This record addresses the following question: at which thickness of a film with (10-10) faces does the band gap of ZnS (P6_3mc) reach 1.799 eV, within 0.008 eV? The answer is determined by calculations with PBE in GPAW 26.7.0. Results exist for the settings 6.7, 10, 13.3 and 16.7 Å only. Intermediate settings were not computed.

The first run, at 10 Å, gives 1.890 eV. As the result exceeds the target and its dependence is not yet known, a further run is made at 13.3 Å. It gives 1.821 eV. The previous step approached the target without reaching it. A run further on, at 16.7 Å, yields 1.800 eV. The result is close enough to 1.799 eV, so no further runs are needed. The search took three runs.